**Selection of crystals of space group P-4m2 by minimum optical phonon frequency**

Which of 10 crystals of space group P-4m2 has a minimum optical phonon frequency of 159 cm⁻¹, within a tolerance of 1 cm⁻¹? To answer this, the minimum optical phonon frequency is computed for each candidate in turn with AM05 in SIESTA 5.4.2. For each candidate the mean nearest-neighbour distance is known from prior calculations, as set out below.

| candidate | mean nearest-neighbour distance (Å) |
|---|---|
| YGaAs2 | 2.5826 |
| NaAgHgTe2 | 2.8725 |
| YGaN2 | 2.0770 |
| KMgScN2 | 2.3032 |
| YGaP2 | 2.4901 |
| ZnCdTe2 | 2.7222 |
| Rb3K3Ag2O2 | 2.9303 |
| In4AsP3 | 2.5794 |
| In2SbP | 2.6644 |
| Rb3K3Cu2O2 | 2.9038 |

The choice of candidates rests on earlier findings for crystals of space group P-4m2, according to which their mean nearest-neighbour distances and minimum optical phonon frequencies mostly vary in opposite directions. For In4AsP3, the first candidate, the minimum optical phonon frequency is found to be 51 cm⁻¹. Because this value is below the target, the next calculation concerns YGaN2, whose mean nearest-neighbour distance is smaller, at 2.0770 Å. It returns 159 cm⁻¹. This crystal is therefore the one sought, and the search concludes.